The task is to find which of 12 films that contain arsenic has a work function of 4.810 eV, within 0.040 eV. The work function is calculated for one candidate at a time with PBEsol in the unnamed plane-wave code. The following table gives the mean nearest-neighbour distance for each candidate, as obtained in earlier calculations.

| candidate | crystal structure | film | mean nearest-neighbour distance (Å) |
|---|---|---|---|
| LiMgAs(100) | P4/nmm | 5.9 Å | 2.53 |
| KFe2As2(101) | I4/mmm | 7.1 Å | 2.49 |
| SrRu2As2(100) | I4/mmm | 8.3 Å | 2.56 |
| Al2InAsN2(11-20) | P3m1 | 8.7 Å | 2.00 |
| Al3BiAs2(100) | I-4m2 | 6.2 Å | 2.50 |
| NiRhAs(100) | P4/nmm | 7.1 Å | 2.35 |
| Nb2As3P(010) | Cm | 8.3 Å | 2.52 |
| Ni2AsP(010) | C2/m | 3.5 Å | 2.19 |
| Nb3Si3As2N(100) | – | 10 Å, N at the surface | 2.40 |
| In5As3N2(110) | – | 11 Å, N at the surface | 2.37 |
| InBiSbAs(11-20) | R3m | 6.2 Å | 2.83 |
| Sr2As(100) | I4/mmm | 7.1 Å | 3.18 |

The search is guided by a trend seen in earlier results for films that contain arsenic. Those with a larger mean nearest-neighbour distance mostly have a smaller work function.

1. The first candidate is SrRu2As2(100), and its work function comes out as 4.062 eV.
2. Since the value is too low, we pick Ni2AsP(010), whose mean nearest-neighbour distance is smaller at 2.19 Å. The calculation gives 4.809 eV.

This is the crystal the search was looking for.